**Adjustment of share of Sc replaced by Ga to reach a target density in Sc3AlO6 (R3)**

Calculations with PBE in ABINIT are used to find the share of Sc replaced by Ga at which the density of Sc3AlO6 (R3) comes to 3.917 g/cm³, to within 0.090 g/cm³. Calculations are available only at 0, 33.3, 66.7 and 100 %.

Starting at 100 %, the calculation gives 5.676 g/cm³. A value that is too high at the very edge of the range leaves only one direction open. Accordingly, 66.7 % is tried next, with a result of 5.003 g/cm³.

The last two results, joined by a straight line, point to about 13 %. The nearest available setting is used, at 0 %, and gives 3.887 g/cm³. This is within the tolerance of the target, and the search ends here.